**Matching a chosen mean nearest-neighbour distance within a set of crystals of four elements**

This search goes through 11 crystals of four elements looking for a mean nearest-neighbour distance of 2.362 Å within 0.040 Å. The mean nearest-neighbour distance of each candidate comes from a separate PET-OMAD-S calculation in UPET. The table below lists the mean atomic mass of each candidate, which is already known.

```
candidate            mean atomic mass (u)
Hf3TiAl2C2 (P-3m1)                     83
Si3Ge2SnC2 (Cmm2)                      47
Zn3Cd3HgSe7 (R3m)                      92
YTlTeS (C2/m)                         113
AlGaAsN (P1)                           46
ScInB2N4 (P3m1)                        30
ZrHfTi2O8 (P1)                         41
Ba2TiNbO6 (Fm-3m)                      51
NaSc2CuTe4 (P4/mmm)                    86
InFePN (Pmm2)                          54
ScZrBC2 (Cmcm)                         34
```

Among crystals of four elements, a higher mean atomic mass has mostly gone with a larger mean nearest-neighbour distance in earlier results, and the search uses this to choose candidates.

We start with NaSc2CuTe4, which gives 2.886 Å. Above target. Going to a lower mean atomic mass, we calculate Ba2TiNbO6 (51 u) and get 2.176 Å. The last two results, joined by a straight line, point to a mean atomic mass near 60 u. Running InFePN, whose mean atomic mass of 54 u is the nearest among those left, gives 2.008 Å. The result for InFePN moved away from the target, against the rule of thumb, so mean atomic mass is clearly not the only thing that matters. Since we fell short, the next choice is Hf3TiAl2C2, with a higher mean atomic mass of 83 u. Its result is 2.387 Å. Since the value is within the tolerance, this is the crystal the search was meant to find.